The question here is which biaxial strain in the (10-10) plane gives Si3Ge2C (P3m1) a volume per atom of 17.10 Å³, to within 0.02 Å³. Calculations with PBEsol, run in VASP, are used to answer it. We can perform runs at -1.5, -1, -0.5 and 0 %, but at no other settings.

The first run, at 0 %, gives 17.31 Å³.

Because stretching a crystal usually gives it more volume, a result that is too high tells us which side to search next. The protocol takes −0.5 % and obtains 17.20 Å³.

A linear estimate from the last two points puts the target near −0.95 %, so the run is made at −1 %, the closest setting available, and gives 17.10 Å³.

The deviation from the target is now within the tolerance. The search therefore ends after three runs.